This entry documents a search for the strain along [0001] under uniaxial stress at which TiS (NiAs type) attains a uniaxial stress of 1.68 GPa (tolerance 0.20 GPa), using PET-OMAD-S in UPET. Calculations are available only at the following settings: -1, -0.5, +0.5 and +1 %.

The first run, at +0.5 %, gives 1.21 GPa. As more stretching needs more tensile stress, and the value obtained so far was too low, the search continued with +1 %. The result was 2.34 GPa. For this entry no available setting is accepted. The target, 1.68 GPa, falls between the results at +0.5 % and +1 %, two neighbouring settings, and neither is within the tolerance. The closest value, 1.21 GPa, comes from +0.5 %. On a straight line between the two results the target corresponds to about +0.71 %.